Target mean nearest-neighbour distance of WS2 (R3m): scan over share of S replaced by Te

At which share of S replaced by Te does the mean nearest-neighbour distance of WS2 (R3m) come to 2.677 Å, within 0.030 Å? Runs with rev-vdW-DF2 in VASP 6.6.1 were made to find out. No runs were possible between or beyond the listed settings, which were 0, 16.7, 50, 83.3 and 100 %.

A first run at 50 % gave 2.520 Å. The value was too low. With only one run, the direction was unknown, so a second run followed at 83.3 %, giving 2.595 Å. The last step had gone the right way but not far enough, so the next run was made further on, at 100 %. It gave 2.737 Å. No setting met the tolerance. The target of 2.677 Å lay between the results for the neighbouring settings 83.3 % and 100 %, but neither was close enough. The closer of the two was 100 %, with 2.737 Å. A straight line between the two results reached the target at about 93 %.

A record of all runs, in the order in which they were performed, is given below.

| share replaced (%) | mean nearest-neighbour distance (Å) |
|---|---|
| 50 | 2.520 |
| 83.3 | 2.595 |
| 100 | 2.737 |